**Selecting a crystal with a target bulk modulus from crystals that contain indium**

Among 14 crystals that contain indium, the aim was to find one with a bulk modulus of 64 GPa within 2 GPa. The bulk modulus was calculated for one candidate at a time with r2SCAN+D3(BJ) in VASP. The table below gives the volume per atom for each candidate, as obtained in previous calculations.

\begin{tabular}{lrr}
\hline
candidate & structure & volume per atom (Å³) \\
\hline
AlGaIn2Te4 & P3m1 & 33.3 \\
In2AsP & P-4m2 & 26.7 \\
AlInTe2 & P-6m2 & 33.6 \\
AlIn3Se4 & Cm & 28.3 \\
In3SbP2 & P3m1 & 28.3 \\
AlGaIn2Sb4 & P3m1 & 31.7 \\
AlGaIn2Sb4 & Pmm2 & 31.6 \\
InAs & zinc blende & 28.1 \\
AlGaIn2As4 & Pmm2 & 25.1 \\
GaInGe2Te6 & P312 & 30.9 \\
In2Au & antifluorite & 23.2 \\
InSe & R3m & 29.5 \\
LuIn3 & Cu3Au type & 23.4 \\
Ga3InS4 & Cm & 22.7 \\
\hline
\end{tabular}

Candidates were selected using the trend found earlier for crystals that contain indium: a larger volume per atom mostly came with a lower bulk modulus.

For In2Au, the first crystal calculated, the result was 75 GPa. The value was above the target. A crystal with a larger volume per atom, AlGaIn2As4 at 25.1 Å³, was calculated next and yielded 68 GPa. The straight line through the previous two results reached the target at a volume per atom of about 26.2 Å³. Among those left, In2AsP was nearest, at 26.7 Å³, and its result was 66 GPa. This value agreed with the target of 64 GPa within the tolerance, and the crystal was taken as the one sought.